Calculations with PET-OMat-S in UPET were performed for one candidate at a time, in order to identify among 10 crystals that contain sulfur one whose longitudinal speed of sound is 6.61 km/s, within 0.07 km/s.

The candidates are listed below together with their known mean atomic mass.

```
candidate	mean atomic mass (u)
ZnHg5Se5S (Pm)	125
Cu3AsSeS3 (R3m)	55
Mn2TeS (Cm)	67
ZnCdSeS (P3m1)	72
LiScTeS (Pmm2)	53
ScS (NiAs type)	39
Ni2SeS (P-3m1)	57
Pb3Se2S (C2/m)	135
Ba4Se3S (Pm-3m)	102
MgZn5Se2S4 (P3m1)	53
```

Earlier results for crystals that contain sulfur show that those with a higher mean atomic mass mostly have a lower longitudinal speed of sound. This relation was used to guide the choice of candidates.

The first candidate is MgZn5Se2S4, whose longitudinal speed of sound was calculated as 4.93 km/s. As the value fell short of the target, ScS, whose mean atomic mass is lower at 39 u, was calculated next and gave 6.64 km/s. The search was accordingly concluded, this crystal being the one that was looked for.